# Finding the biaxial strain in its plane that gives MoS2 (single layer) a chosen minimum direct gap

At what biaxial strain in its plane does the minimum direct gap of MoS2 (single layer) reach 1.854 eV, within 0.030 eV? We answer this with calculations using PBEsol in GPAW. Only the following settings are available for runs: -1.2, 0, +1.2 and +2.4 %.

The first run, at +2.4 %, gives 1.528 eV. An initial calculation at the limit of the range gave a value below the target. Only settings in one direction are therefore left, and +1.2 % follows with 1.655 eV. The linear estimate from the last two runs is about -0.7 %. The nearest setting we can use is -1.2 %, and it yields 1.943 eV. From a straight line through the last two points we estimate -0.5 %. The closest setting available is 0 %, giving 1.794 eV. No setting meets the target of 1.854 eV. Its value lies between the results for the neighbouring settings -1.2 % and 0 %, but both miss the tolerance. The nearer one is 0 %, which gives 1.794 eV. Interpolating linearly between them, the target would be reached at about -0.5 %.